We want an in-plane stress of -2.994 GPa for Zr3Ge3N8 (R3), within 0.500 GPa. The setting to change is the biaxial strain in the (0001) plane. All runs are PBEsol calculations in VASP. The choice is limited to -2, -1, +1 and +2 %. A run at a setting in between is not possible.

At -2 %, the first run gives -6.008 GPa. From physics we know that more stretching needs more tensile stress. The current value is too low, so we move to -1 %. The result is -2.833 GPa. This is close enough to -2.994 GPa. The search ends after two runs.